## Target Fermi velocity of Ir (fcc) via control of biaxial strain in the (001) plane

Target: Fermi velocity of Ir (fcc) equal to 7.470 ×10⁵ m/s, tolerance 0.030 ×10⁵ m/s. Variable: biaxial strain in the (001) plane. Method: PBE. Program: SIESTA 5.4.2. Runs are available only at the following settings: -1.5, 0, +1.5 and +3 %.

Run 1, at 0 %: 7.700 ×10⁵ m/s. This is above the target. One run does not show in which direction to move, so a second run is made at +3 %. It gives 7.164 ×10⁵ m/s. The last two results, joined by a straight line, put the target near +1.3 %. The run is made at +1.5 %, the closest available setting, and gives 7.474 ×10⁵ m/s. This value lies within the tolerance around the target of 7.470 ×10⁵ m/s, so the search stops here.